Search among crystals that contain tin for a given minimum optical phonon frequency

The task is to find, among 10 crystals that contain tin, one with a minimum optical phonon frequency of 33.08 cm⁻¹ within 4.00 cm⁻¹. Candidates are calculated one by one with SevenNet-0+D3(BJ) in SevenNet. The bulk modulus of each candidate is known from earlier calculations and is listed below.

| candidate | structure | bulk modulus (GPa) |
|---|---|---|
| Mg2SiSnO6 | R3 | 165 |
| Ga4SiSnO10 | Amm2 | 182 |
| KLaSn2O6 | Amm2 | 142 |
| Sn2Se3S | C2/m | 37 |
| Sn3Se4S2 | P-1 | 32 |
| HfSn3SeS7 | Pm | 32 |
| Zr2SiSnO8 | Cmm2 | 213 |
| Sn3Se2S4 | C2/m | 27 |
| Sn3CO8 | C2 | 107 |
| ZnSnO2 | I4mm | 85 |

The search is guided by a trend seen in earlier results for crystals that contain tin: where the bulk modulus is higher, the minimum optical phonon frequency is mostly higher as well.

The first candidate is Sn3Se4S2, with a minimum optical phonon frequency of 46.90 cm⁻¹.

Too high, so the search moves to a lower bulk modulus. The choice is Sn3Se2S4, with 27 GPa, which gives 33.58 cm⁻¹.

The result lies within the tolerance, so this crystal is the one sought. The search took two runs.